### Screening crystals of space group Pmmm for a target density

One of 9 crystals of space group Pmmm is wanted whose density is 6.459 g/cm³ within 0.200 g/cm³. The density comes from PET-MAD-S 1.6 runs in UPET, one crystal per run. For all candidates, the mean atomic mass is known in advance:

| candidate | mean atomic mass (u) |
|---|---|
| TiVC2 | 30.71 |
| ScNbH2 | 34.97 |
| Pb4SeS3 | 125.49 |
| Ti2NbN3 | 38.44 |
| ZrTa3C4 | 85.26 |
| TaVSi2 | 72.02 |
| HfNb3Si4 | 71.19 |
| ZrHf2RuN4 | 75.66 |
| ZrNbB4 | 37.90 |

Earlier results for crystals of space group Pmmm show that those with a higher mean atomic mass mostly have a higher density. This guides the choice of candidates.

The first candidate is Pb4SeS3, with a density of 7.587 g/cm³. The result is above the target. We move to a lower mean atomic mass and take ZrTa3C4 (85.26 u), which gives 12.254 g/cm³. Against the rule of thumb, the value for ZrTa3C4 is further from the target. The mean atomic mass is clearly not the whole story. Since that is too high, TiVC2, with a lower mean atomic mass of 30.71 u, is next. Result: 5.005 g/cm³. Linear estimate: mean atomic mass ≈ 41.65 u. Closest remaining candidate: Ti2NbN3, at 38.44 u. Result: 6.411 g/cm³. That is the crystal sought. Search complete after four runs.